At which biaxial strain in the (001) plane does the density of BaS (rock salt) come to 4.335 g/cm³, within a tolerance of 0.010 g/cm³? Calculations with PBEsol, carried out in Quantum ESPRESSO 7.5, are used to answer this. Runs were possible at -2, -1, 0, +1 and +2 % only, and the discussion below is confined to these settings.

The search begins at +2 %, where the result is 4.268 g/cm³.

At 0 %, the calculation gives 4.412 g/cm³. This setting was selected because the preceding value was too low and because stretching a crystal usually lowers its density.

Linear estimation from the two latest runs suggests a setting of about +1.1 %. The nearest available choice, +1 %, is calculated next and yields 4.339 g/cm³.

The deviation from the target is within the tolerance. The search is accordingly complete after three runs.

All calculations discussed in this section are summarised below in chronological order.

| strain (%) | density (g/cm³) |
|---|---|
| 2 | 4.268 |
| 0 | 4.412 |
| 1 | 4.339 |